This memo sets out a search for the pressure giving YZrPt4 (F-43m) a density of 15.260 g/cm³ within 0.060 g/cm³, using SevenNet-l3i5 calculations in SevenNet 0.13.0. Only the settings 0, 5, 10 and 15 GPa are available for calculation.

Starting at 15 GPa, the value obtained is 15.375 g/cm³.

Because pressure raises the density, a value that is too high points towards 10 GPa. That setting is run next and yields 15.089 g/cm³. No setting meets the tolerance. The target of 15.260 g/cm³ lies between the results for 10 GPa and 15 GPa, which are neighbouring settings, but neither is close enough. The nearer is 15 GPa, at 15.375 g/cm³. A straight line between the two results reaches the target at about 13.0 GPa.